This search went through 11 films with (010) faces that contain oxygen to find one with an ionisation energy of 4.20 eV, within 0.10 eV, with the ionisation energy obtained for each candidate in turn from PBE calculations in VASP. Before the search began, we collected the band gap of each candidate from earlier calculations, as shown in the table.

| candidate | crystal structure | film | band gap (eV) |
|---|---|---|---|
| NbVO5(010) | Cm | 5.6 Å | 2.055 |
| NaNO2(010) | Imm2 | 5.5 Å | 2.587 |
| Cd2SnO4(010) | Pbam | 5.1 Å | 0.906 |
| HfNbO4(010) | Pmmn | 7.2 Å | 0.153 |
| Mg4CdO5(010) | Immm | 4.4 Å | 2.115 |
| YTaPb2O6(010) | Amm2 | 6.2 Å | 3.303 |
| NaCuO2(010) | C2/m | 8.3 Å | 0.516 |
| YTaO4(010) | P2/c | 16.6 Å | 4.070 |
| Sr2ZnWO6(010) | P2_1/c | 8.5 Å | 2.291 |
| LaLuO3(010) | P2_1/m | 7.5 Å | 2.933 |
| SrCO3(010) | Pnma | 10.3 Å | 3.648 |

For films with (010) faces that contain oxygen, earlier results had shown that the band gap and the ionisation energy mostly rose together, with a larger band gap giving a higher ionisation energy. We relied on this when choosing. NaNO2(010) was taken first, and its ionisation energy came out at 6.38 eV. That was too high, so a crystal with a smaller band gap came next: NaCuO2(010), whose band gap was 0.516 eV. It gave 4.14 eV. This was the crystal in question, found after two runs.